**On the biaxial strain in the (10-10) plane at which CrInO3 (R3c) attains a set density**

The search concerns CrInO3 (R3c): which biaxial strain in the (10-10) plane gives a density of 6.33 g/cm³, within 0.01 g/cm³? It is carried out with MACE-MPA-0 in MACE. Calculations are possible at -2, -1, 0, +1 and +2 % and at no other setting.

The first run is made at 0 %. Result: 6.19 g/cm³. The value so far is too low. Since stretching a crystal usually lowers its density, -1 % was run next. It gave 6.26 g/cm³. A linear estimate from the last two runs puts the target near -2.0 %. The closest setting available is -2 %, which gives 6.33 g/cm³. The target is reached within the tolerance, and the search is stopped.